In search of the right strain along a shortest lattice vector under uniaxial stress: the minimum direct gap of Mo2SeS3 (single layer)

The aim here is to find the strain along a shortest lattice vector under uniaxial stress at which Mo2SeS3 (single layer) attains a minimum direct gap of 1.71 eV, to within 0.01 eV. The answer comes from calculations with PBEsol, run in GPAW 26.7.0. Within this study, a crystal can be computed at -1.6, -0.8, 0, +0.8 and +1.6 % only.

A first calculation at +0.8 % yields 1.68 eV.

This is too low, and a single run does not show which way to go, so a second run is made at -0.8 %. It gives 1.74 eV.

The two latest results, joined by a straight line, suggest about 0.00 %. At 0 %, the closest available value, the calculation gives 1.71 eV.

The value is acceptably close to 1.71 eV, and no further runs are required.

Taken together, the runs described above are set out in the table that follows, in chronological order.

| strain (%) | minimum direct gap (eV) |
|---|---|
| 0.8 | 1.68 |
| -0.8 | 1.74 |
| 0 | 1.71 |